Finding the strain along [110] under uniaxial stress that gives BeSe (zinc blende) a target maximum zone-centre phonon frequency without LO shift

The task is to find the strain along [110] under uniaxial stress at which BeSe (zinc blende) has a maximum zone-centre phonon frequency without LO shift of 523.3 cm⁻¹, to within 0.8 cm⁻¹. The calculations use PBEsol in Quantum ESPRESSO. The available settings are -2, -1, 0, +1 and +2 %, and no others can be used for a run.

Our first calculation is at 0 %. It gives 508.7 cm⁻¹.
We are below the target and need a second point to find the direction. At -1 % the result is 516.0 cm⁻¹.
Drawing a straight line through the last two points, we expect the target at about -2.0 %. At -2 %, the nearest setting we can use, the result is 522.8 cm⁻¹.
Since this lies within the tolerance, we stop here.